A screen of crystals of space group Imm2 by maximum zone-centre phonon frequency without LO shift

The question here is which of 11 crystals of space group Imm2 reaches a maximum zone-centre phonon frequency without LO shift of 314.5 cm⁻¹, give or take 20.0 cm⁻¹. We calculated the maximum zone-centre phonon frequency without LO shift one candidate at a time, using PET-OMat-S in UPET. We start from the volumes per atom of the candidates, which were calculated before:

```
candidate   volume per atom (Å³)
TiTa2CrO8                  11.42
NbWMo2                     16.44
Al2InAsP2                  23.37
AlGa2Sb2As                 27.77
TiNbMoN3                   10.27
AlGa4AsP4                  21.40
VNiPd                      12.99
YScGaN3                    12.18
B3P2N                       9.66
Sn3TeSeS                   28.79
AlIn4P5                    25.16
```

Previous results for crystals of space group Imm2 suggest that the volume per atom and the maximum zone-centre phonon frequency without LO shift tend to move in opposite directions: a larger volume per atom mostly means a lower maximum zone-centre phonon frequency without LO shift. We let this guide our choice. First we calculated YScGaN3: 567.6 cm⁻¹. This is too high, so next we tried a crystal with a larger volume per atom: AlGa4AsP4, whose volume per atom is 21.40 Å³. It gives 426.2 cm⁻¹. Drawing a straight line through the two latest results, we expect the target near a volume per atom of 28.68 Å³. The closest remaining candidate is Sn3TeSeS at 28.79 Å³, which gives 163.1 cm⁻¹. A straight line through the last two results puts the target at a volume per atom of about 24.54 Å³. Of the candidates left, AlIn4P5 comes nearest (25.16 Å³), and it gives 402.9 cm⁻¹. A linear estimate based on the last two results gives a volume per atom of about 26.50 Å³. Of the remaining crystals, AlGa2Sb2As is closest at 27.77 Å³, and its result is 311.8 cm⁻¹. That is close enough, so this is the one.